Using CP2K 2026.2 and optB88-vdW, the electron affinity of 13 sheets that contain selenium is calculated one candidate at a time until a value of 5.32 eV within 0.06 eV is found. The calculations were performed on structures relaxed in advance with PBE+D3(BJ).

Values of band gap from earlier calculations are available for all candidates. They are given below.

| candidate | form | band gap (eV) |
|---|---|---|
| PtSe2 | 2 layers | 0.25 |
| WMoSe4 | 3 layers | 0.96 |
| MoTeSe | single layer | 1.34 |
| In3Se2S | 2 layers | 1.07 |
| ZrHf3Se8 | 2 layers | 0.44 |
| ZrSe3 | single layer | 0.32 |
| HfSn2Se6 | single layer | 0.34 |
| Hf3SeS5 | 2 layers | 0.98 |
| GaInTeSe | single layer | 1.24 |
| PtSn2Se2S4 | single layer | 1.49 |
| Re3Se4Cl | single layer | 1.21 |
| Hf2Se3S | single layer | 0.70 |
| WMo2Se4S2 | single layer | 1.63 |

Earlier results for sheets that contain selenium show that those with a larger band gap mostly have a smaller electron affinity. For sheets that contain selenium, this is used to guide the choice.

Calculation of the first candidate, Hf2Se3S, yields 5.25 eV. With the result too low, HfSn2Se6 is calculated next, as its band gap of 0.34 eV is smaller. The value obtained is 5.80 eV. As the last value lies above the target, ZrHf3Se8, with a larger band gap of 0.44 eV, follows. It yields 5.30 eV. This crystal is therefore the one sought, and the search ends after three runs.